To find the biaxial strain in the (001) plane at which KMnP (P4/nmm) has a density of 2.788 g/cm³ (within 0.010 g/cm³), I did a series of PET-OMat-S runs with UPET. The set-up only allows runs at -3, -1.5, 0, +1.5 and +3 %, so I can't check any intermediate values.

I started at +1.5 %, which gave 2.636 g/cm³. So far the value had come out too low. As stretching a crystal usually lowers its density, the sensible next step was −1.5 %, and that run gave 2.742 g/cm³. Fitting a straight line to the last two runs points to about −2.8 %. The run at −3 %, as close to that as the settings allow, gave 2.783 g/cm³. That falls within the tolerance, so no further runs were needed.